Screening films that contain tellurium by ionisation energy

Among 10 films that contain tellurium, one with an ionisation energy of 5.7 eV is sought. The tolerance is 0.1 eV. Candidates are calculated one after the other with PBE in the unnamed plane-wave code. Each candidate already has a calculated band gap. The values are as follows.

```
candidate             crystal structure                    film  band gap (eV)
MgCdTe2(11-20)                      R3m                  13.9 Å           1.68
Hg5Te3Se2(11-20)                    R3m                   4.6 Å           1.19
Sc2GeTe3Se(100)                    Imm2                  14.5 Å           0.52
Mg2Cd2TeSe3(11-20)                 P3m1                  11.0 Å           1.72
K2SiPbTe4(010)                     C2/m                   8.4 Å           1.26
MgZn2Te3(11-20)                    P3m1                   6.7 Å           1.90
Zn2Cd2Hg2Te3Se3(010)                  –  9 Å, Se at the surface           0.82
CsVAs2Te7(100)                       C2                   5.3 Å           0.28
Zn2Hg2TeSe2S(11-20)                 R3m                  10.7 Å           0.82
CdHg4TeSe4(010)                    Imm2                   4.5 Å           1.02
```

The candidates are films that contain tellurium. For such films that contain tellurium, earlier results link a larger band gap with a higher ionisation energy in most cases. The choice relies on this link.

First candidate: Sc2GeTe3Se(100). The calculation gives 4.8 eV. The value falls short. A larger band gap should help. Mg2Cd2TeSe3(11-20) has 1.72 eV and gives 5.8 eV. That is the crystal looked for. No further candidates are needed.